## Biaxial strain in the (001) plane as a means of setting the mean nearest-neighbour distance of CdCu2SnTe4 (I-42m)

For CdCu2SnTe4 (I-42m), the biaxial strain in the (001) plane is sought that yields a mean nearest-neighbour distance of 2.622 Å, with a tolerance of 0.001 Å. Answers are obtained from PET-OMAD-S calculations carried out with UPET. The set of settings at which runs were possible comprises -1.2, 0, +1.2 and +2.4 % and no others.

A first calculation is made at +2.4 %, giving 2.639 Å. The value obtained so far is too high. Since stretching a crystal usually moves its atoms apart, the next run used +1.2 %, which gave 2.630 Å. From a linear estimate through the last two points, the target is expected near +0.1 %. We therefore run at 0 %, the closest available setting, and obtain 2.622 Å. At 0 %, the result of 2.622 Å satisfies the target of 2.622 Å, concluding the search after three runs.